Here we search 11 crystals that contain cadmium for one with a maximum zone-centre phonon frequency without LO shift of 893 cm⁻¹, accepting a deviation of 30 cm⁻¹. The calculations, made one candidate at a time, use PET-OMat-S in UPET.

Earlier calculations have already given the bulk modulus of every candidate. These values are collected in the following table.

```
candidate            bulk modulus (GPa)
Mg2BeCd2HgS6 (Pm)                    57
CdCu2O3 (P6_3mc)                    110
ZnBeCd3Te4Se (C222)                  42
Be2Cd3S5 (R3m)                       60
Cd6Mo (Fm-3m)                        72
CdBi2O6 (P-31m)                      89
Mg3CdSi2Ge2N8 (P1)                  154
CdGeB2C (Pmn2_1)                     89
Cd3SnTe2S2 (P4/mmm)                  50
CdSiAs2 (R3m)                        51
Zn2CdHgTe4 (Cm)                      37
```

To choose among the candidates, we can draw on earlier results for crystals that contain cadmium. In these, crystals with a higher bulk modulus mostly have a higher maximum zone-centre phonon frequency without LO shift. We begin with Cd6Mo. Its maximum zone-centre phonon frequency without LO shift comes out as 175 cm⁻¹. We are below the target, so we look for a higher bulk modulus. The choice falls on Mg3CdSi2Ge2N8, with 154 GPa, which gives 874 cm⁻¹. This is the crystal we were looking for, and the search ends here after two runs.